For NaNb2FeO6 (P4/mmm), the aim was to find the pressure at which the lattice parameter c came to 7.8108 Å, to within 0.0060 Å. This was done by calculations with PBE, using VASP. No settings other than 0, 2.5, 5 and 10 GPa could be used for the runs.

The search began at 0 GPa, where the value came out at 7.9392 Å.

Because pressure usually shortens the lattice parameters, and the value up to this point was too high, 5 GPa was taken as the next setting. It yielded 7.8731 Å.

A linear estimate from the last two runs placed the target near 9.7 GPa. The run was made at the nearest available setting, 10 GPa, and gave 7.8136 Å.

Since the value was within the tolerance, the search concluded, having required three runs in all.